For HfNi (Cmcm), we searched for the thickness of a film with (001) faces at which the density of states near the Fermi level equals 1.026 states/eV per atom to within 0.010 states/eV per atom, using PBEsol as implemented in GPAW 26.7.0. Runs could be performed only at 6, 8, 10 and 12 Å.

Starting at 10 Å, we obtain 0.776 states/eV per atom. This is too low, and a single run does not show in which direction to move, so a second run was made at 12 Å. It gives 0.763 states/eV per atom. The value moved away from the target instead of toward it. A run on the other side, at 8 Å, yields 0.826 states/eV per atom. The value approached the target without reaching it, so the next run is further along, at 6 Å. This yields 1.025 states/eV per atom. This is within the tolerance, so the search is complete.